The task is to identify which of 10 crystals of space group R-3m that contain iridium has a bulk modulus of 97.5 GPa within 8.0 GPa. Candidates are calculated one after another with PBEsol, using the unnamed plane-wave code. Values of volume per atom from earlier calculations are given below for all candidates.

```
candidate   volume per atom (Å³)
Ir3Sn2S2                  17.779
IrMo                      14.594
Lu4Zn2CuIr                19.169
Ti2Co3Ir3                 12.757
Co3Ir2Si10                13.552
CoNi2IrSi8                13.411
Al4CoIr2                  14.213
V2Ir3Ru3                  13.448
LiCoIrSi                  10.975
Hf2Al3Ir                  16.410
```

For crystals of space group R-3m that contain iridium, a larger volume per atom has been found in earlier results to go mostly with a lower bulk modulus, and the selection was guided accordingly.

Starting with V2Ir3Ru3, a value of 332.8 GPa is obtained.

As the value exceeds the target, a candidate with a larger volume per atom is chosen, namely Lu4Zn2CuIr (19.169 Å³), which yields 95.3 GPa.

This crystal is thus the one sought, and no further candidates were calculated. In total, two runs were made.